# Worked solution: a target effective electron mass among single layers

I search 11 single layers for an effective electron mass of 0.29 mₑ, allowing 0.02 mₑ. One candidate at a time, I compute the effective electron mass with LDA in FLEUR. I took the crystal structures from earlier relaxations with r2SCAN+D3(BJ). From earlier calculations, the candidates have the following band gaps.

```
candidate  band gap (eV)
SiSeS               0.60
In2TeSe             1.02
MoSe2               1.48
Bi2Se3              0.79
MoS2                1.68
WS2                 1.83
CdCl2               3.74
ZrNCl               1.88
SnO2                2.73
Sb2Te3              0.67
BiTeI               1.47
```

In earlier results for single layers, the effective electron mass is mostly larger when the band gap is larger. This tells me which candidate to try. First I calculate CdCl2: 0.44 mₑ. Too high. I move to a smaller band gap and choose ZrNCl (1.88 eV), which gives 0.59 mₑ. The value for ZrNCl moved the wrong way. The band gap is clearly not the only thing that counts, and I continue. To bring the value down I need a smaller band gap, so I calculate SiSeS (0.60 eV) and find 0.24 mₑ. A linear estimate from the last two results gives a band gap of about 0.78 eV. The closest remaining candidate is Bi2Se3 (0.79 eV), which yields 0.10 mₑ. With Bi2Se3 I went further from the target, contrary to the rule of thumb. The band gap alone does not decide the matter, and I go on. Since that falls short, I pick WS2, with the larger band gap of 1.83 eV. Its result is 0.29 mₑ. With this I have found the crystal for the target of 0.29 mₑ after five runs.